**Identifying which of the crystals that contain phosphorus meets a set shear modulus**

Calculations with PBEsol in the unnamed plane-wave code were run on one candidate at a time to find which of 11 crystals that contain phosphorus had a shear modulus of 52 GPa, within 1 GPa. For each candidate, formation energy was available from earlier calculations and is shown here.

| candidate | formation energy (eV/atom) |
|---|---|
| MgCdSi2P4 (I-4) | -0.317 |
| Al2InSbP2 (P3m1) | -0.276 |
| TaGaCd2P4 (Pmm2) | -0.069 |
| In5Sb3P2 (R3m) | -0.073 |
| In5Sb2P3 (I-4m2) | -0.109 |
| Al4SbAs2P (R3m) | -0.351 |
| AlIn5As3P3 (P3m1) | -0.231 |
| Al5AsP3N (Imm2) | -0.568 |
| GaIn6P7 (R3m) | -0.222 |
| Al6Sb2AsP3 (P3m1) | -0.337 |
| AlGa4P5 (R3m) | -0.443 |

In earlier results for crystals that contain phosphorus, a lower shear modulus was mostly found where the formation energy was higher. This trend guided the search.

The first calculation, for TaGaCd2P4, gave 18 GPa. The value was too low. The search moved to a lower formation energy with AlGa4P5 (-0.443 eV/atom), which gave 51 GPa. This crystal met the tolerance, and the search ended with it. In total, two runs were made.